### Finding a crystal of the desired density among crystals that contain cobalt

The search covered 10 crystals that contain cobalt, and the aim was a density of 4.165 g/cm³, within 0.200 g/cm³. The density was obtained for each candidate in turn with PET-OMat-S in UPET.

The mean atomic mass of each candidate was already known and is listed in the following table.

| candidate | structure | mean atomic mass (u) |
|---|---|---|
| Cd3CoSeS3 | Amm2 | 71 |
| Fe2Co3 | I4/mmm | 58 |
| CoNiCuPt | P4mm | 94 |
| MnFe3Co2Pd2 | P4mm | 69 |
| CoP2 | P2_1/c | 40 |
| TiCo3Rh3Mo | P4mm | 79 |
| Co3NiSi8 | Pm-3m | 38 |
| Fe2Co2Ni3Pt | I4mm | 75 |
| SrCoTeO2 | P4/mmm | 61 |
| Al2CoO4 | spinel | 25 |

Earlier results for crystals that contain cobalt had shown that those with a higher mean atomic mass mostly had a higher density, and this guided the choice.

The search began with CoP2, which gave 5.116 g/cm³. As the value was above the target, Co3NiSi8 was calculated next, having a lower mean atomic mass, 38 u. It gave 4.959 g/cm³. The result exceeded the target, and a candidate with a lower mean atomic mass was chosen, Al2CoO4 at 25 u. This gave 4.295 g/cm³. With this, the crystal in question had been found, and the search concluded.